Strain along [001] under uniaxial stress required for a target band gap in HfO2 (P4_2/nmc)

Target: a band gap of 6.395 eV for HfO2 (P4_2/nmc), within 0.002 eV. Variable: strain along [001] under uniaxial stress. Method: HSE06@PBE in GPAW. The calculations use structures relaxed earlier with PBEsol. The available settings are limited to -2.4, -1.2, 0, +1.2 and +2.4 %.

The first run, at +2.4 %, gives 6.464 eV. Run one sat at the edge of the available settings and came out too high. With one side left to search, 0 % is next. Result: 6.402 eV.

The value moved toward the target without reaching it, so the next run goes further, to -1.2 %. It gives 6.396 eV. The result lies within tolerance. Total: three runs.

All runs described above are listed below in the order performed.

| strain (%) | band gap (eV) |
|---|---|
| 2.4 | 6.464 |
| 0 | 6.402 |
| -1.2 | 6.396 |